This section searches 12 crystals of space group C2 for a static permittivity of 11.6 ± 0.4. Calculations use PBE in VASP, one candidate at a time.

Earlier calculations give the following band gap for each candidate.

```
candidate	band gap (eV)
HfSi2O6	5.043
Si2CO6	6.099
MgSi2SnO7	3.302
Al2B3As5	0.990
Si3CO8	5.773
Si3SnO8	3.445
SiO2	5.638
Al2B3Sb5	0.697
Ti2SiO6	3.558
Mg2Se3C2O3	2.127
ScInSi2O7	3.477
Y2TaNbO8	3.720
```

In earlier results for crystals of space group C2, band gap and static permittivity mostly move in opposite directions: a larger band gap means a lower static permittivity. This informs which candidate is tried.

Candidate 1: Mg2Se3C2O3, result 7.9. Too low. Next candidate with a smaller band gap: Al2B3As5 (0.990 eV), result 11.9. The result matches 11.6, so this crystal is the one sought. The search ends after two runs.